Determination of the pressure at which Si3Ge2Sn3C4 (P3m1) attains a target lattice parameter c

Target: a lattice parameter c of 20.58 Å (tolerance 0.02 Å) for Si3Ge2Sn3C4 (P3m1), adjusted through the pressure. Method: rVV10, the unnamed code. Calculations are available only at 0, 1, 2, 3 and 4 GPa.

The first run, at 0 GPa, gives 20.90 Å. Because pressure usually shortens the lattice parameters and the present value is too high, setting 2 GPa was taken next. It gave 20.68 Å. A linear estimate based on the last two runs gives about 2.9 GPa. Of the available settings, 3 GPa is closest. It yields 20.59 Å. This is within the tolerance, and the search ends after three runs.

The runs described above are listed below in the order in which they were performed.

<table>
<tr><th>pressure (GPa)</th><th>c (Å)</th></tr>
<tr><td>0</td><td>20.90</td></tr>
<tr><td>2</td><td>20.68</td></tr>
<tr><td>3</td><td>20.59</td></tr>
</table>